The aim was a mean nearest-neighbour distance of 2.380 Å for ZrCo6Ge6 (P6/mmm), within 0.004 Å, by adjusting the share of Ge replaced by Si. All runs were LDA calculations in GPAW 26.7.0. Bear in mind that the only settings available for runs are 0, 33.3, 66.7, 83.3 and 100 %.

To begin with I did a run at 66.7 % and got 2.348 Å.
Too low, then, though from one point there's no telling which way to go. I therefore did a second run at 100 %, which came out at 2.337 Å.
The result got worse rather than better, so I tried the opposite direction with a run at 0 %, which gave 2.408 Å.
Fitting a straight line to the last two runs points to about 39 %. The run at 33.3 %, as close to that as the settings allow, gave 2.381 Å.
That falls within the tolerance, so no further runs were needed.